### Finding the strain along [110] under uniaxial stress at which TiZn3 (Cu3Au type) has the desired volume per atom

The question is at which strain along [110] under uniaxial stress the volume per atom of TiZn3 (Cu3Au type) reaches 13.62 Å³, within 0.01 Å³. I answered it with LDA calculations in SIESTA 5.4.2. We can run the calculations at -1, 0, +1 and +2 % and at no other setting.

At 0 %, the first calculation gives 13.51 Å³. So far the value is too low. The next setting follows from the fact that stretching a crystal usually gives it more volume, which points to +1 %. Its result is 13.57 Å³.

The straight line through the two most recent points crosses the target at about +1.8 %. Running at +2 %, the nearest option, gives 13.62 Å³. That meets the target within the tolerance, and the search ends there.